### Finding the biaxial strain in the (100) plane that gives AlIn2Sb2As (Imm2) the density I want

Which biaxial strain in the (100) plane brings the density of AlIn2Sb2As (Imm2) to 5.053 g/cm³, within 0.020 g/cm³, can be answered with PBE+D4 calculations in CP2K, and that is what was done here. Runs are only possible at 0, +1.2, +2.4 and +3.6 %, so the answer has to come from one of those settings.

The search begins at 0 %, which gives 5.179 g/cm³. At this point the result is too high. We know that stretching a crystal usually lowers its density, so the search moves to +1.2 %, and that run gives 5.097 g/cm³. A straight line through the last two runs reaches the target at about +1.8 %. The nearest available setting is +2.4 %, which gives 5.013 g/cm³. The target of 5.053 g/cm³ lies between the results for +1.2 % and +2.4 %, which are neighbouring settings, but neither result is within the tolerance. The closest is +2.4 % at 5.013 g/cm³, and a straight line between the two results would reach the target at about +1.8 %.